For CaSnB2O6 (R-3), which biaxial strain in the (10-10) plane gives a band gap of 3.709 eV? Within 0.007 eV is close enough. Calculations with PBE in VASP 6.6.1 will tell. Bear in mind that the runs are limited to -1.5, -1, -0.5 and 0 %.

At 0 %, the starting point, the value is 3.687 eV. Starting at an extreme setting gave a value that was too low. Only one direction is now open. The next run uses -0.5 % and returns 3.723 eV. The search ends without a match. Results for the neighbouring settings -0.5 % and 0 % bracket 3.709 eV, but neither is close enough. We keep -0.5 %, which gives 3.723 eV. A straight line between them meets the target near -0.31 %.